### Strain along [0001] under uniaxial stress as a handle on the mean nearest-neighbour distance of Si5SnC6 (R3)

Here's the question: at which strain along [0001] under uniaxial stress does the mean nearest-neighbour distance of Si5SnC6 (R3) reach 1.9015 Å, to within 0.0009 Å? We answer it with PBEsol calculations in VASP 6.6.1. Here the choice is fixed in advance: a run is possible at -3, -2, -1 and 0 % and at no other setting.

We start at 0 % and get 1.9055 Å. With the value too high, and given that stretching a crystal usually moves its atoms apart, the next setting to try is −2 %. It gives 1.8938 Å.

A straight line through the last two runs hits the target at about −0.7 %. The nearest available setting is −1 %, and there we get 1.9009 Å. That is within the tolerance, so we stop.